### Finding the biaxial strain in the (001) plane that gives MgTaNbO6 (P4_2nm) a target density

The aim is to find the biaxial strain in the (001) plane at which MgTaNbO6 (P4_2nm) has a density of 6.353 g/cm³ (tolerance 0.010 g/cm³). Calculations were run with PBEsol in GPAW 26.7.0. The available settings are limited to 0, +0.75, +1.5 and +2.25 %.

At +2.25 %, the starting point, the result is 6.192 g/cm³. The value so far is too low. Since stretching a crystal usually lowers its density, the next run used +1.5 %, which gave 6.260 g/cm³.

A straight line through the last two runs reaches the target at about +0.47 %. The nearest available setting is +0.75 %, which gives 6.326 g/cm³. The direction was correct but the step too short. A run at 0 % returns 6.392 g/cm³. The settings 0 % and +0.75 % are adjacent, and their results bracket 6.353 g/cm³. Neither is close enough, so no setting is accepted. The nearest result is 6.326 g/cm³, from +0.75 %, and a straight line between the two points crosses the target at about +0.44 %.